Band gap of SiC (zinc blende) as a function of shear strain between [001] and [110]

This search looks for the shear strain between [001] and [110] at which the band gap of SiC (zinc blende) comes to 1.63 eV, to within 0.02 eV. r2SCAN calculations, run in Quantum ESPRESSO 7.5. All structures were relaxed with PBEsol before these calculations. Runs are possible only at 0, +1.8, +3.6 and +5.4 %.

The first calculation, at 0 %, returns 1.72 eV.

Run one sat at the edge of the available settings and came out too high. With one side left to search, +1.8 % is next. Result: 1.62 eV.

This is within tolerance of the target, so the search ends.

For exactly 1.63 eV, interpolation gives about +1.62 %.